For Ge (P6_3/mmc), the biaxial strain in the (0001) plane is varied until the calculated mean nearest-neighbour distance equals 2.4519 Å within 0.0020 Å. All runs use CHGNet 0.3.0 in the chgnet package. Calculations are available only at the settings 0, +1.5, +3 and +4.5 %.

The first run, at 0 %, gives 2.4917 Å. First run: extreme setting, value too high. Only the settings on one side remain, so +3 % comes next. Result: 2.4605 Å.

A straight line through the last two runs reaches the target at about +3.8 %. The nearest available setting is +4.5 %, which gives 2.4529 Å. This meets the target of 2.4519 Å within the tolerance, and the search concludes after three runs.